To find which of 10 films that contain lead reaches a work function of 3.9 eV (within 0.1 eV), I ran r2SCAN in the unnamed plane-wave code on one candidate after another. I collected the mean nearest-neighbour distance of the candidates from earlier calculations in this table:

```
candidate          crystal structure                     film  mean nearest-neighbour distance (Å)
Hf2Ge3Pb(100)                      –   8 Å, Pb at the surface                                2.742
Pb5S2O8(010)                       –   15 Å, S at the surface                                2.176
SnPb2Se3(100)                   Immm                   10.7 Å                                2.905
Ti5Pb2Sb8(101)                     –  11 Å, Pb at the surface                                2.789
AuPdSnPb(11-20)                    –   8 Å, Pb at the surface                                2.734
Ba6Pd5Pb4O15(100)                  –  10 Å, Pb at the surface                                2.187
Ti4Si2GePb(010)                    –   7 Å, Pb at the surface                                2.637
RhPb(10-10)                   P6/mmm                   11.4 Å                                2.741
PbBi(110)                     P4/mmm                   12.5 Å                                3.396
Th2Pb3Bi3(111)                     –  11 Å, Bi at the surface                                3.324
```

I chose the next candidate using a trend from earlier results: for films that contain lead, a larger mean nearest-neighbour distance mostly means a smaller work function.

The first candidate is RhPb(10-10), and its work function comes out as 4.1 eV. Since the value is too high, the next choice is SnPb2Se3(100), whose mean nearest-neighbour distance is larger at 2.905 Å. The result is 4.1 eV. With the value too high, the next candidate is Th2Pb3Bi3(111), with a larger mean nearest-neighbour distance (3.324 Å). It yields 4.1 eV. This is too high, so a crystal with a larger mean nearest-neighbour distance is next: PbBi(110), with 3.396 Å. It gives 3.9 eV. So this is the crystal I was looking for.